A target density for SiPbC2 (P3m1): search over the biaxial strain in the (0001) plane

The task is set for SiPbC2 (P3m1). At which biaxial strain in the (0001) plane does its density come to 7.867 g/cm³, within 0.020 g/cm³? Calculations with PBEsol in GPAW are used to answer this. The runs are limited to -3, -2, -1 and 0 %.

At 0 %, a first value of 7.721 g/cm³ is obtained.

The present value is too low. The side to search is set by a known relation: stretching a crystal usually lowers its density. Accordingly -1 % is used. It yields 7.854 g/cm³. The tolerance is met, so no further runs are needed.